### Finding the shear strain between [100] and [010] at which Ga3AlAs4 (Amm2) reached a chosen band gap

For Ga3AlAs4 (Amm2), we looked for the shear strain between [100] and [010] at which the band gap was 0.45 eV, give or take 0.01 eV. We ran optB86b-vdW in VASP at one setting after another. The structures used here came from an earlier relaxation with PBEsol. We restricted ourselves to 0, +2.25, +4.5 and +6.75 %, because no calculations could be carried out at any other setting.

We started at 0 % and got 0.57 eV.

We had started at one end of the range, and the result there was already too high. Because no setting lay further out on that side, the search could only continue in the other direction. The next run used +4.5 % and returned 0.45 eV.

This was within the tolerance, so the search stopped here.